At which biaxial strain in the (10-10) plane does the volume per atom of Ti4Al2CN (P-3m1) reach 12.98 Å³, to within 0.03 Å³? Calculations with PET-OMAD-S in UPET can answer that. The calculations can only be run at a fixed set of settings: -3.6, -2.4, -1.2 and 0 %.

A first calculation is made at -3.6 %. It returns 12.55 Å³. The result so far is too low, and physics points the way: stretching a crystal usually gives it more volume. Moving accordingly to -2.4 % gives 12.77 Å³. Drawing a straight line through the last two results points to roughly -1.3 %. The closest setting on offer, -1.2 %, yields 13.00 Å³. With that, the target of 12.98 Å³ is met within the tolerance after three runs.

For reference, the following table collects each run from the account above, in the order it was done.

```
strain (%)  volume per atom (Å³)
-3.6                       12.55
-2.4                       12.77
-1.2                       13.00
```